## Controlling the density of SiO2 (I-42d) with the biaxial strain in the (110) plane: a worked exercise

The task is to find the biaxial strain in the (110) plane that brings the density of SiO2 (I-42d) to 2.329 g/cm³, within 0.010 g/cm³. Each run is a calculation with PBEsol in Quantum ESPRESSO. Runs are possible only at the settings -4.5, -3, -1.5 and 0 %.

We begin at −1.5 %. The result is 2.261 g/cm³.

Physics helps here: stretching a crystal usually lowers its density. The current value is too low. So we move to −4.5 %. Its result is 2.394 g/cm³.

A linear estimate from the last two runs gives about −3.0 %. The nearest setting we can use is −3 %. There the value is 2.326 g/cm³.

This is within the tolerance. The search ends here.